For GaB2N3 (Imm2), the in-plane stress depends on biaxial strain in the (001) plane. Which value gives 8.77 GPa, within 0.90 GPa? PBEsol calculations in Quantum ESPRESSO 7.5 decide. For this search, the available settings are -1.6, -0.8, +0.8 and +1.6 %. Values in between cannot be calculated.

First try: +0.8 %. This gives 4.42 GPa. We know that more stretching needs more tensile stress. The current value is too low. This points to +1.6 % as the next setting. The result is 8.67 GPa. The result matches 8.77 GPa within the tolerance. We stop here.